Which of 10 crystals that contain niobium has a formation energy of -1.32 eV/atom, within 0.05 eV/atom? I worked through them one at a time with r2SCAN+rVV10 calculations in VASP. Earlier calculations give the mean nearest-neighbour distance of each candidate, listed in the table below.

| candidate | structure | mean nearest-neighbour distance (Å) |
|---|---|---|
| Nb3Au | Cmmm | 2.805 |
| NbPtSe2S2 | C2/m | 2.471 |
| Hf2TaNbN4 | Pmm2 | 2.222 |
| HfNbW2Se8 | Pmm2 | 2.561 |
| NbVMo2 | P4/mmm | 2.724 |
| LiNbS3 | P4mm | 2.341 |
| NbReTe3S | P3m1 | 2.649 |
| TaNb2WC2 | P3m1 | 2.171 |
| HfNbCN | P3m1 | 2.231 |
| NbMoTeSe3 | P3m1 | 2.601 |

Among crystals that contain niobium, a larger mean nearest-neighbour distance has mostly gone with a higher formation energy in earlier results. I relied on that when picking candidates.

For NbMoTeSe3, my first candidate, the formation energy is -0.71 eV/atom.

This is too high, so a crystal with a smaller mean nearest-neighbour distance is next: LiNbS3, with 2.341 Å. It gives -1.00 eV/atom.

Since the value is too high, the next choice is Hf2TaNbN4, whose mean nearest-neighbour distance is smaller at 2.222 Å. The result is -1.68 eV/atom.

A straight line through the last two results puts the target at a mean nearest-neighbour distance of about 2.285 Å. Of the candidates left, HfNbCN comes nearest with 2.231 Å, and it gives -1.30 eV/atom.

That does it: HfNbCN gives -1.30 eV/atom, close enough to -1.32 eV/atom. It took four runs.